Which of 9 crystals that contain arsenic has a Fermi velocity of 5.59 ×10⁵ m/s, within 0.30 ×10⁵ m/s? The Fermi velocity is calculated with LDA in FLEUR MaX-R8.1, one candidate at a time. The crystal structures were relaxed beforehand with PBE+D3(BJ), a different method from the one used for these values.

Each candidate's mean atomic mass is given below. It does not need to be calculated:

| candidate | structure | mean atomic mass (u) |
|---|---|---|
| WAs2 | I4/mmm | 111 |
| MoAsI | R3m | 99 |
| ScCuAsCl | R3m | 55 |
| RhAsI | P3m1 | 102 |
| PtAs2 | P-3m1 | 115 |
| MoAs2 | I4/mmm | 82 |
| VAsBr | P3m1 | 69 |
| TaAs2 | I4/mmm | 110 |
| InAs | P4/nmm | 95 |

The choice is guided by earlier results for crystals that contain arsenic, where a higher Fermi velocity is mostly found together with a higher mean atomic mass.

First, PtAs2 is calculated, giving 10.37 ×10⁵ m/s. That is too high, so the next candidate should have a lower mean atomic mass: MoAs2, with 82 u. It gives 5.42 ×10⁵ m/s. That is within the tolerance, so this crystal is the answer, found after two runs.